# Search for the biaxial strain in the (010) plane at which In5As3P2 (Imm2) reaches a set mean nearest-neighbour distance

Aim: the biaxial strain in the (010) plane that brings the mean nearest-neighbour distance of In5As3P2 (Imm2) to 2.589 Å, within 0.001 Å. Method: GFN1-xTB in tblite. I can run the calculations only at the following settings: -1, 0, +1 and +2 %.

Run 1 is at 0 %. It gives 2.597 Å.

The result so far is too high. Since stretching a crystal usually moves its atoms apart, I move to −1 %, which gives 2.590 Å.

This is within the tolerance, so I stop here.